# Selecting from films that contain potassium a crystal of given ionisation energy

We seek, among 12 films that contain potassium, a crystal with an ionisation energy of 2.87 eV to within 0.10 eV. Each candidate is calculated in turn with PBE, using GPAW 26.7.0. Before these calculations were made, the structures had been relaxed with a different method, PBEsol.

As a starting point, the following table lists the band gap for each candidate, as known from earlier calculations.

```
candidate         crystal structure    film  band gap (eV)
KCl(001)                  rock salt  12.5 Å           4.96
KMgAs(11-20)                 P6_3mc   4.5 Å           0.97
K2HfSb2S6(10-10)                P-3  17.6 Å           1.63
KTlBr2(11-20)                 P-3m1   9.0 Å           3.17
KBiS2(110)                   P4/mmm  11.8 Å           0.15
KNaSe(110)             half-Heusler  12.9 Å           1.86
K2MgH2F2(001)                I4/mmm  19.9 Å           3.50
K3Sb(0001)                 P6_3/mmc  21.4 Å           0.49
RbKCl2(11-20)                  R-3m   4.5 Å           4.25
K2SiF6(110)                   Fm-3m  11.5 Å           6.64
KNaF2(11-20)                   R-3m   8.7 Å           4.76
KF(001)                   rock salt  21.2 Å           5.03
```

For films that contain potassium, earlier results suggest a simple guide: a larger band gap usually comes with a higher ionisation energy. The choice of candidates follows this rule.

A first calculation, for RbKCl2(11-20), gives 5.73 eV. Being too high, this points towards a smaller band gap. The candidate K3Sb(0001), with a band gap of 0.49 eV, gives 2.36 eV. On a linear estimate from the last two results, the target corresponds to a band gap of roughly 1.06 eV. The closest remaining candidate is KMgAs(11-20), at 0.97 eV, which yields 2.83 eV. This meets the target 2.87 eV within the tolerance, and the search among the crystals concludes after three runs.